The aim is to find the biaxial strain in the (001) plane that gives SiO2 (I-42d) an in-plane stress of -0.6 GPa, to within 0.1 GPa. Runs with r2SCAN in VASP 6.6.1 settle the question. Runs are available only at the following settings: -3, -1.5, +1.5 and +3 %.

At +1.5 %, the starting point, the result is 0.6 GPa. The value so far is too high. Since more stretching needs more tensile stress, the next setting to try is -1.5 %, and it gives -0.6 GPa. That is within the tolerance, so the search ends here.